The search concerns 11 crystals that contain iron, and the goal is a mean nearest-neighbour distance of 2.4303 Å, within 0.0080 Å. With vdW-DF-cx in VASP, the candidates are calculated one at a time. The table below lists the mean atomic mass of each candidate, which is already known.

| candidate | mean atomic mass (u) |
|---|---|
| MnFe2Co2Ni7 (P-4m2) | 57.95 |
| FeCo3Ni3Pt (P-4m2) | 75.48 |
| Mn2Fe4CoNi (Pmmm) | 56.36 |
| FePt (CsCl type) | 125.46 |
| FePd (CsCl type) | 81.13 |
| Fe2Ni3Au3 (P-4m2) | 109.83 |
| Fe2Ni3Pt3 (P-4m2) | 109.13 |
| FePd (R-3m) | 81.13 |
| FeNi (CsCl type) | 57.27 |
| Fe2Co3Ni3 (P-4m2) | 58.07 |
| MnFe2Co (Pmmm) | 56.39 |

Among crystals that contain iron, a higher mean atomic mass has mostly gone together with a larger mean nearest-neighbour distance in earlier results, and the search makes use of this.

1. For Fe2Co3Ni3, the first candidate, the calculation gives 2.4518 Å.
2. Above the target as it is, this result calls for a crystal with a lower mean atomic mass. The choice falls on Mn2Fe4CoNi, with 56.36 u, which gives 2.4251 Å.

This crystal is the one sought, and the search ends after two runs.